Which of 9 gold-doped crystals has a substitution energy of 5.0 eV, within 0.2 eV? I worked through them one at a time with r2SCAN+D3(BJ) calculations in the unnamed code.

For each candidate, the distance to the site's neighbours is known from earlier calculations and is shown below.

```
candidate     crystal structure                      defect  mean distance to neighbours (Å)
ZrO2                     P2_1/c  Au-doped, cell of 24 atoms                           2.2176
CuSbS2                     Pnma  Au-doped, cell of 32 atoms                           2.4772
Cd3Hg3Te4Se2                 Cm  Au-doped, cell of 24 atoms                           2.6949
ZnCdSi2As4                  I-4  Au-doped, cell of 64 atoms                           2.5235
TiSe2                 CdI2 type  Au-doped, cell of 27 atoms                           2.6188
SiC                 zinc blende  Au-doped, cell of 54 atoms                           2.1141
HgS                 zinc blende  Au-doped, cell of 54 atoms                           2.4598
In2Ag                    I4/mcm  Au-doped, cell of 24 atoms                           2.9110
Nb2PdSe2S4                 C2/m  Au-doped, cell of 45 atoms                           2.4257
```

For gold-doped crystals, earlier results show that those with a larger distance to the site's neighbours mostly have a lower substitution energy, so I used that to guide the choice. I started with Au-doped In2Ag, which gives -0.5 eV. The value is too low, so Au-doped TiSe2 is tried next for its smaller distance to the site's neighbours of 2.6188 Å. It gives 4.9 eV. So this is the crystal I was looking for.